Among 14 crystals of four elements, the one with a longitudinal speed of sound of 4.39 km/s, within 0.10 km/s, was sought by calculating one candidate after another with MACE-MPA-0 in MACE.

Known values of the mean atomic mass for all candidates are collected in the following table.

<table>
<tr><th>candidate</th><th>structure</th><th>mean atomic mass (u)</th></tr>
<tr><td>CaCu3Os4O12</td><td>Im-3</td><td>59.2</td></tr>
<tr><td>TaWSi2Ge2</td><td>P4/mmm</td><td>94.4</td></tr>
<tr><td>Co2Ni2RuSi10</td><td>R3m</td><td>41.1</td></tr>
<tr><td>Mg3GaInO6</td><td>R3m</td><td>32.1</td></tr>
<tr><td>Bi4TeSO4</td><td>Cmmm</td><td>106.0</td></tr>
<tr><td>TaNb2VO8</td><td>Cmmm</td><td>45.5</td></tr>
<tr><td>Ti4VCN4</td><td>Immm</td><td>31.0</td></tr>
<tr><td>Ga4Sb2AsP</td><td>Pm</td><td>78.5</td></tr>
<tr><td>HfTiTa2Si8</td><td>Cm</td><td>67.7</td></tr>
<tr><td>CsErSe3S</td><td>Aem2</td><td>94.9</td></tr>
<tr><td>Sr2TiIrS6</td><td>I4/m</td><td>60.8</td></tr>
<tr><td>TiIr3Ru3Mo</td><td>P4mm</td><td>128.0</td></tr>
<tr><td>YV2BiO8</td><td>I-4</td><td>44.0</td></tr>
<tr><td>HfNbGe2O8</td><td>C222</td><td>45.4</td></tr>
</table>

The choice of candidates was guided by a trend seen earlier for crystals of four elements: where the mean atomic mass is higher, the longitudinal speed of sound is mostly lower.

The search begins with CaCu3Os4O12, which gives a longitudinal speed of sound of 5.63 km/s.

To bring the value down, the search moves to a higher mean atomic mass and takes Ga4Sb2AsP (78.5 u), which gives 4.34 km/s.

That matches 4.39 km/s within the tolerance, so this crystal is the one being looked for.